## Selecting a crystal by shear modulus from among crystals of space group Fm-3m that contain tin

This workflow searches 13 crystals of space group Fm-3m that contain tin for a shear modulus of 49.6 GPa, accepting results within 2.0 GPa. Each candidate is calculated in turn with MACE-MPA-0 in MACE.

Values of mean nearest-neighbour distance from earlier calculations are available for all candidates:

```
candidate	mean nearest-neighbour distance (Å)
KLaSn2O6	2.22
BaCaSn2O6	2.24
Ba2TiSnO6	2.19
Sr6SnPbO2	2.80
KYSn2O6	2.20
AlFe6SnC2	2.07
Ba2SnPbO6	2.28
CaTi2SnO6	2.12
SrTi2SnO6	2.14
Sr2RuSnO6	2.18
Nb6AlSnC2	2.31
BaTi2SnO6	2.16
Fe3Sn	2.61
```

The search draws on a trend seen in earlier results for crystals of space group Fm-3m that contain tin, where a larger mean nearest-neighbour distance mostly comes with a lower shear modulus.

The search starts with BaTi2SnO6. Its shear modulus comes out at 94.6 GPa. As the value exceeds the target, a crystal with a larger mean nearest-neighbour distance is chosen next. This is Fe3Sn, at 2.61 Å, and the result is 50.5 GPa. The value is close enough to 49.6 GPa, so this is the crystal required.